At which pressure does the mean nearest-neighbour distance of VCrSe4 (Imma) reach 2.4921 Å, within 0.0006 Å? Calculations with MACE-MPA-0 in MACE answer this. Runs are possible only at 0, 0.5, 1 and 2 GPa.

The first run, at 0 GPa, gives 2.5047 Å. So far the value is too high. Given that pressure usually brings the atoms closer together, 1 GPa is run next and produces 2.4980 Å.

Drawing a straight line through the last two runs puts the target at about 1.88 GPa. The run at 2 GPa, nearest to it, gives 2.4919 Å. This is within the tolerance, so the search ends.